# Picking a crystal from crystals that contain sulfur by its minimum direct gap

Target: a minimum direct gap of 1.4 eV, with a tolerance of 0.1 eV. Candidates: 16 crystals that contain sulfur. Each is calculated in turn with r2SCAN+D4 in VASP. Structural relaxation was done beforehand, with PBE+D3(BJ).

The mean atomic masses of all candidates are available beforehand and listed here:

| candidate | structure | mean atomic mass (u) |
|---|---|---|
| MgAl2S4 | R-3m | 30 |
| Ga2In4Se5S | Cm | 85 |
| In2S3 | P-3m1 | 65 |
| Al4TeSeS2 | P3m1 | 47 |
| Sb4Se3S3 | Pmn2_1 | 82 |
| InSb3Se3S3 | R3m | 81 |
| Bi4Se5S | C2/m | 126 |
| AgSO3 | P2_1/m | 38 |
| In4Se3S | Pmn2_1 | 91 |
| SI2O6 | C2/c | 42 |
| Al2Ga2Se3S | P3m1 | 58 |
| In2SeS | P-3m1 | 85 |
| InBi2SbTe4S2 | Pm | 123 |
| GaInS2 | R3m | 62 |
| Al4Se3S | P3m1 | 47 |
| Bi2S3 | R-3m | 103 |

We choose candidates with one rule in mind: in earlier results for crystals that contain sulfur, those with a higher mean atomic mass mostly had a smaller minimum direct gap.

1. The first candidate is Sb4Se3S3, with a minimum direct gap of 1.1 eV.
2. The result is below the target, which points to a crystal with a lower mean atomic mass. For In2S3, with a mean atomic mass of 65 u, the value obtained is 1.4 eV.

The value is within the tolerance, so the search ends with this crystal after two runs.